# Search among crystals of space group P4/nmm for a target maximum atomic spin moment

Among 12 crystals of space group P4/nmm, I searched for one with a maximum atomic spin moment within 0.200 μB of 3.830 μB, calculating the candidates one at a time with r2SCAN in the unnamed plane-wave code. The table below lists the volume per atom of each candidate, taken from earlier calculations.

| candidate | volume per atom (Å³) |
|---|---|
| CoNiPt4 | 13.93 |
| CrWAsO | 17.40 |
| CrWPO | 16.28 |
| NbNiGe2 | 14.83 |
| ThCo2Ge2 | 16.40 |
| LaMnAsO | 19.23 |
| LaCoSi | 20.15 |
| NaEuInHg | 27.39 |
| LaMnBiO | 22.54 |
| ZnFe2Co4Si | 11.06 |
| TbCuAs2 | 18.66 |
| SrMnPF | 18.27 |

I relied on a trend seen in earlier results for crystals of space group P4/nmm: where the volume per atom is larger, the maximum atomic spin moment is mostly larger as well.

For the first candidate, TbCuAs2, the maximum atomic spin moment is 5.992 μB. The result lies above the target, so the next candidate was CoNiPt4, with a smaller volume per atom of 13.93 Å³. Its result is 2.241 μB. A straight line through the last two results puts the target at a volume per atom of about 15.93 Å³. Of the remaining candidates, CrWPO comes nearest, at 16.28 Å³. It gives 2.739 μB. That is too low, so I turned next to a crystal with a larger volume per atom: SrMnPF, whose volume per atom is 18.27 Å³. It gives 3.682 μB. After four runs, SrMnPF meets the target with 3.682 μB.